## Search among crystals that contain calcium for a crystal with a prescribed volume per atom

The aim was to identify, among 11 crystals that contain calcium, a crystal whose volume per atom equals 9.98 Å³ to within 0.60 Å³. Calculations at the PET-OMAD-S level were run with UPET for one candidate at a time.

For all candidates, the mean atomic mass was known beforehand. The values are given below.

| candidate | mean atomic mass (u) |
|---|---|
| CaS (rock salt) | 36 |
| Ca2TiSnO6 (P4/mmm) | 34 |
| CaLa2Zr (P-3m1) | 102 |
| Ca2ZnAs2 (I4/mmm) | 59 |
| CaSiBN (P4/nmm) | 23 |
| Ca2AgAu (Heusler) | 96 |
| Ba3CaRu2O9 (P-3m1) | 53 |
| Ca3Mg5C16 (Fmmm) | 18 |
| CaBe2N2 (I4/mcm) | 17 |
| CaWO3 (cubic perovskite) | 54 |
| K2CaC2O6 (R-3m) | 22 |

Among crystals that contain calcium, a higher mean atomic mass has mostly been found together with a larger volume per atom in earlier results. The choice of the next candidate is guided by this. A first calculation for CaS gave 22.34 Å³. The value exceeds the target. Accordingly, CaBe2N2, whose mean atomic mass is lower at 17 u, was calculated next and yielded 10.29 Å³. CaBe2N2 gives 10.29 Å³ and thereby meets the target. The search was ended after two runs.